# Screening crystals with the spinel structure for a target formation energy

Our task is to find, among 12 crystals with the spinel structure, a crystal whose formation energy is -3.203 eV/atom, within 0.080 eV/atom. Each candidate is calculated in turn with MACE-MPA-0+D3(BJ), using MACE. The following table gives the mean atomic mass of all candidates, known before the search begins.

| candidate | mean atomic mass (u) |
|---|---|
| MgIn2O4 | 45.42 |
| Y2CdSe4 | 86.59 |
| CaY2Se4 | 76.25 |
| CdAl2O4 | 32.91 |
| Ga2CdO4 | 45.12 |
| Al2CdSe4 | 68.89 |
| Sc2CdO4 | 38.05 |
| MgAl2O4 | 20.32 |
| ZnGa2O4 | 38.40 |
| ZnAl2O4 | 26.19 |
| Lu2MgS4 | 71.78 |
| Al2CdS4 | 42.09 |

Among crystals with the spinel structure, a higher mean atomic mass has mostly gone together with a higher formation energy in earlier results, and this guides our choice.

Our first candidate, ZnAl2O4, has a formation energy of -2.841 eV/atom.

The value lies above the target. Moving to a lower mean atomic mass, we calculate MgAl2O4, whose mean atomic mass is 20.32 u, and get -3.215 eV/atom.

This value is within the tolerance, so this crystal is the one we wanted.